We look for a crystal with a formation energy of -0.675 eV/atom, allowing 0.090 eV/atom. There are 11 candidates, all crystals that contain sodium. The calculations use MACE-MPA-0 in MACE, one candidate at a time. Earlier calculations provide the volume per atom. The table shows it for each candidate.

| candidate | structure | volume per atom (Å³) |
|---|---|---|
| BaNaZrBiO6 | P4_2/mmc | 15.132 |
| NaBi2 | cubic Laves | 34.115 |
| NaAu3Se2 | P-3m1 | 27.782 |
| NaCl | rock salt | 23.315 |
| Na2NbBiO6 | R-3 | 13.092 |
| Na3AgO2 | R-3c | 16.335 |
| NaYO2 | P6_3/mmc | 17.374 |
| CsNaCd8P6 | Pmmm | 26.318 |
| Na4TiSnO6 | C2 | 12.050 |
| NaBiO2 | P6_3/mmc | 19.373 |
| K2Na2HCl3 | I4/mmm | 26.295 |

Earlier results for crystals that contain sodium show that a larger volume per atom mostly goes with a higher formation energy. We use this to choose.

The first candidate is NaCl. Its formation energy comes out as -1.911 eV/atom. That is too low. So a crystal with a larger volume per atom is next: NaBi2, with 34.115 Å³. It gives -0.121 eV/atom. Too high. Next is CsNaCd8P6, whose volume per atom is smaller (26.318 Å³). The result is -0.128 eV/atom. The value is too high. A smaller volume per atom should help, so we try K2Na2HCl3 (26.295 Å³). It gives -1.482 eV/atom. Step back over the results. The rule and the values so far bound the volume per atom from 26.295 Å³ to 26.318 Å³. No untried candidate fits inside these bounds. Best value reached: -0.128 eV/atom, for CsNaCd8P6. Runs made in total: four runs.